Aim: among 8 crystals of space group P4/mmm, find one with a net spin moment per atom of 0.42 μB (tolerance 0.07 μB). Each candidate is calculated in turn with PBE, using VASP.

The candidates and their densities of states at the Fermi level, known from earlier runs:

| candidate | DOS at the Fermi level (states/eV per atom) |
|---|---|
| NaEuCd2 | 0.89 |
| Ti2GaCuO6 | 0.62 |
| Ba2TiMnO6 | 0.11 |
| NaEuTl2 | 0.85 |
| RbYCr2O6 | 0.32 |
| Fe5Co2Pt3 | 0.80 |
| FeCoPd2 | 0.80 |
| TiNbPb2O6 | 0.25 |

For crystals of space group P4/mmm, a higher density of states at the Fermi level has mostly gone with a larger net spin moment per atom in earlier results. This guides the choice here. Began with Fe5Co2Pt3 and got 1.88 μB. That is above the target. Moved to a lower density of states at the Fermi level with TiNbPb2O6, at 0.25 states/eV per atom. Result: 0.01 μB. The last two results, joined by a straight line, meet the target at a density of states at the Fermi level of about 0.37 states/eV per atom. Of the remaining crystals, RbYCr2O6 (0.32 states/eV per atom) is closest. It gives 0.40 μB. This is the crystal sought (target 0.42 μB). Search stopped after three runs.